## Searching crystals of space group P4mm that contain ruthenium for a chosen mean nearest-neighbour distance

Which of 13 crystals of space group P4mm that contain ruthenium has a mean nearest-neighbour distance of 2.53 Å, within 0.01 Å? The mean nearest-neighbour distance is calculated with PBE in SIESTA, one candidate at a time.

For each candidate, the mean atomic mass is already available:

| candidate | mean atomic mass (u) |
|---|---|
| TiTaAlRu | 89.2 |
| TiCuRuW | 99.1 |
| TaAlCoRu | 92.0 |
| NbAlCoRu | 70.0 |
| PtRhRu2 | 125.0 |
| TiAlIrRu | 92.0 |
| TiPtRuW | 132.0 |
| Al3CoNiRu | 49.9 |
| Al2CuRu | 54.6 |
| Al2CoRu | 53.5 |
| Al6CoRhRu4 | 60.7 |
| TiAlPtRu | 92.7 |
| Al2NiRu | 53.4 |

Previous results for crystals of space group P4mm that contain ruthenium suggest a link: a higher mean atomic mass mostly comes with a larger mean nearest-neighbour distance. The choice of candidates follows this.

The first calculation, for TiCuRuW, gives 2.61 Å.

Since the value is too high, Al6CoRhRu4 is chosen next for its lower mean atomic mass, 60.7 u. It gives 2.58 Å.

Too high. The search moves to a lower mean atomic mass and takes Al3CoNiRu (49.9 u). Its result is 2.52 Å.

This crystal is the one that was looked for, and the search ends after three runs.